The search looks among 10 crystals of space group R3m that contain carbon for one with a lattice parameter a of 3.08 Å, to within 0.01 Å. Candidates are calculated one after the other with PET-OMAD-S+D3(BJ) in UPET 0.3.1.

Below, each candidate is listed with its mean atomic mass, which is known beforehand.

| candidate | mean atomic mass (u) |
|---|---|
| SiC | 20.05 |
| ZrSi3C4 | 27.94 |
| TiSi3C4 | 22.52 |
| Al2CS | 24.51 |
| HfSi3C4 | 38.85 |
| GeSiC2 | 31.18 |
| Si7SnC8 | 25.71 |
| ZrSiC2 | 35.83 |
| ZrSi4C5 | 26.36 |
| Si4GeC5 | 24.50 |

In earlier results for crystals of space group R3m that contain carbon, mean atomic mass and lattice parameter a have mostly risen together, a higher mean atomic mass going with a larger lattice parameter a. This helps decide which candidate to try.

For the first candidate, ZrSiC2, the result is 3.28 Å. Too high, so Si4GeC5 is tried next, with a lower mean atomic mass of 24.50 u. Its result is 3.09 Å. This crystal is the one that was looked for, so the search ends after two runs.